Calculations with PBEsol in the unnamed plane-wave code were used to find the pressure at which the density of Pt (Pm-3m) came to 19.09 g/cm³, to within 0.05 g/cm³. Runs were available for -2, -1, 0, 0.3, 0.7, 1.5, 3, 5, 7.5 and 10 GPa, and only for these.

At 0 GPa, the starting point, the result was 18.71 g/cm³. The result up to this point was too low, and pressure raises the density. The search accordingly moved to 0.3 GPa, where the value was 18.73 g/cm³.

Taking a straight line through the previous two runs, the target lay at about 5.70 GPa. 5 GPa was the nearest setting available and gave 19.12 g/cm³. Since this met the target within the tolerance, the search was complete after three runs.